Which of 8 crystals of three elements has a minimum direct gap of 5.42 eV, within 0.10 eV? The minimum direct gap is calculated with mBJ in VASP, one candidate at a time. Structures had been relaxed with HSE06+D3 before these calculations. Each candidate's mean atomic mass is known beforehand and listed below.

```
candidate,structure,mean atomic mass (u)
MgH6C2,P2_1/c,6.0
ZnH6C2,P2_1/c,10.6
H3SeC4,P2_1/c,16.3
HgH6C2,P2_1/c,25.6
Bi2TeSe2,R-3m,140.7
CdH6C2,P2_1/c,15.8
GaHgCl4,P-1,68.7
Zr2PtS6,P-31m,63.3
```

Earlier results for crystals of three elements show that a higher mean atomic mass mostly goes with a smaller minimum direct gap. This guides the choice among the candidates.

Starting with Zr2PtS6 gives 1.92 eV. To bring the value up, MgH6C2 with a lower mean atomic mass (6.0 u) is calculated next: 5.45 eV. The value falls inside the tolerance, so the search stops with this crystal.